Among 8 crystals that contain iron, which one has a net spin moment per atom of 1.8 μB (within 0.1 μB)? We compute candidates singly with r2SCAN in the unnamed plane-wave code. We take the crystal structures from an earlier relaxation with PBE.

We start from the density of states near the Fermi level of the candidates, which earlier calculations provide and the following table shows.

```
candidate   structure  DOS within 0.2 eV of the Fermi level (states/eV per atom)
Fe2Ni5Pt         Pmmm                                                        0.6
Fe2Co3Ni2        I4mm                                                        0.8
Zn2Fe6BN       P4/mmm                                                        0.7
Mn3Fe3Sn2       P-6m2                                                        0.8
FePdB2          I-4m2                                                        0.4
Mn2Fe4HgGe       R-3m                                                        1.0
FeCoNi           P3m1                                                        1.0
Fe2CoNi          Imm2                                                        0.8
```

For crystals that contain iron, earlier results link a higher density of states near the Fermi level mostly to a larger net spin moment per atom. We pick candidates with this in mind.

1. The search begins with Zn2Fe6BN and obtains 1.4 μB.
2. Since the value is too low, we choose Fe2Co3Ni2, with a higher density of states near the Fermi level of 0.8 states/eV per atom, and obtain 1.8 μB.

With this the target 1.8 μB is reached, and this crystal is our answer. The search uses two runs.